### Biaxial strain in the (001) plane required for a target Fermi velocity in Pt3Rh (Cu3Au type)

For Pt3Rh (Cu3Au type), the biaxial strain in the (001) plane that gives a Fermi velocity of 3.403 ×10⁵ m/s within 0.009 ×10⁵ m/s is determined with r2SCAN, using VASP. Runs are restricted to -1.2, 0, +1.2 and +2.4 %.

The search is started at 0 %, where 3.561 ×10⁵ m/s is obtained. A second run at -1.2 % is needed, because the first value is too high and one run gives no direction. It yields 3.575 ×10⁵ m/s.

The last step went the wrong way, so +2.4 %, on the other side, is run next. It gives 3.404 ×10⁵ m/s. The result is close enough to 3.403 ×10⁵ m/s, so the search is ended. In total, three runs were made.